To establish the share of Hf replaced by W at which the density of states near the Fermi level of YZrHf2 (Pmm2) equaled 0.881 states/eV per atom to within 0.007 states/eV per atom, a series of r2SCAN calculations was run in the unnamed code. Only the settings 0, 6.25, 12.5 and 25 % were available for the calculations.

The starting point was 12.5 %, with a result of 0.955 states/eV per atom. The value so far was too high, so a second calculation was performed at 6.25 % to determine the direction. This gave 0.903 states/eV per atom. Continuing in the same direction beyond the last setting, a run at 0 % gave 0.885 states/eV per atom. The result was accordingly accepted as matching the target of 0.881 states/eV per atom, and the search was stopped.